The question is which pressure brings the lattice parameter c of BaCaZrHfO6 (Pmmm) to 5.7710 Å, within 0.0050 Å. Calculations with PET-MAD-S 1.6 in UPET answer it. The available settings are limited to 0, 3, 6 and 9 GPa.

Run 1 at 0 GPa yields 5.8677 Å.

Current result: too high. Because pressure usually shortens the lattice parameters, the search moves to 3 GPa. Result: 5.8338 Å.

By a linear estimate the target lies at about 8.6 GPa. The next run is at the nearest available setting, 9 GPa: 5.7727 Å.

The result lies within tolerance. Total: three runs.